The biaxial strain in the (001) plane at which the minimum direct gap of BaSn2PbO6 (Amm2) attains 1.405 eV, to within 0.020 eV, is to be determined. For this purpose, calculations are carried out with PW91 using FLEUR MaX-R8.1. Prior to these calculations, the structures had been relaxed with PBE. The settings open to calculation are restricted to -1.6, -0.8, 0, +0.8 and +1.6 %.

A first calculation is made at 0 %, giving 1.324 eV. The result lies below the target, and one run does not indicate the direction of change. A second run is therefore made at -1.6 %, giving 1.479 eV. A straight line through the last two runs reaches the target at about -0.84 %. The nearest available setting is -0.8 %, which gives 1.404 eV. The deviation from the target of 1.405 eV is within the tolerance, so the search stops here, after three runs in all.